## Search over pressure for the minimum direct gap of HfTiO4 (I-4m2)

At which pressure does the minimum direct gap of HfTiO4 (I-4m2) reach 2.56 eV, within 0.01 eV? Calculations with PBEsol in VASP answer this. The available settings are limited to 0, 2.5, 5 and 10 GPa.

The search starts at 0 GPa, which gives 2.51 eV.

An end-of-range setting was used first. Its value was too low, and only one direction was left open. The next run, at 5 GPa, gave 2.56 eV. This is within the tolerance. The search ends after two runs.